This section seeks the pressure at which TaC (P3m1) attains a density of 11.65 g/cm³, to within 0.02 g/cm³, using PET-MAD-S 1.6 as implemented in UPET. Calculations are available only at 0, 2, 4, 6 and 8 GPa, so the answer can be given only in terms of these settings.

A first calculation at 0 GPa gives a value of 11.46 g/cm³. It is established that pressure raises the density. As the value found up to this point is too low, the search continued at 2 GPa, where the calculation gave 11.56 g/cm³. The last two runs, joined by a straight line, suggest that the target lies at about 3.8 GPa. The next run therefore uses 4 GPa, the nearest setting available, and gives 11.66 g/cm³. With this value inside the tolerance, the search is complete, having taken three runs in total.

Taken together, the runs of this section appear in the following table in chronological order.

```
pressure (GPa),density (g/cm³)
0,11.46
2,11.56
4,11.66
```